## Finding a crystal with a set maximum zone-centre phonon frequency without LO shift among crystals of space group R3

The question for this entry: which of 12 crystals of space group R3 has a maximum zone-centre phonon frequency without LO shift of 1221.3 cm⁻¹, within 20.0 cm⁻¹? We calculate the maximum zone-centre phonon frequency without LO shift with PET-OMAD-S in UPET, one candidate at a time.

Below is the mean atomic mass of each candidate, known before the search starts.

```
candidate    mean atomic mass (u)
SrGeSb                      94.00
MgCdGe2O6                   37.80
Zr6CN3                      60.14
Zr3Sn3N8                    52.99
AlGa7Sb2As6                 75.51
Co4Si3Ge                    49.08
Li2NbBiO6                   41.18
InAgAu4                    168.43
AlGa7As6N2                  62.04
Ru4Si3Sn                    75.91
LiNb2HO6                    28.98
Zn2WGeO6                    48.32
```

For crystals of space group R3, earlier results show a maximum zone-centre phonon frequency without LO shift that is mostly lower where the mean atomic mass is higher. We let this guide which candidate to try.

1. First up is MgCdGe2O6, with a result of 675.0 cm⁻¹.
2. To bring the value up we choose a lower mean atomic mass: LiNb2HO6 has 28.98 u and gives 1234.3 cm⁻¹.

This is close enough to the target of 1221.3 cm⁻¹, and the search ends with this crystal after two runs.